The question was what biaxial strain in the (001) plane brings the mean nearest-neighbour distance of Al5GaAs6 (Pmm2) to 2.457 Å, give or take 0.001 Å. I searched for the answer with LDA in CP2K. Of all the settings, only -1.2, 0, +1.2 and +2.4 % are open to me for runs.

At 0 %, the first result was 2.437 Å. The value so far was too low. Since stretching a crystal usually moves its atoms apart, I knew which side to go to, and the next run at +1.2 % gave 2.447 Å. From a linear estimate based on the last two results, the target should lie near +2.4 %. I ran the closest available setting, +2.4 %, and got 2.457 Å. Close enough to the target, so I stopped here.

I have put all of these runs in a table below, in the order they were done.

<table>
<tr><th>strain (%)</th><th>mean nearest-neighbour distance (Å)</th></tr>
<tr><td>0</td><td>2.437</td></tr>
<tr><td>1.2</td><td>2.447</td></tr>
<tr><td>2.4</td><td>2.457</td></tr>
</table>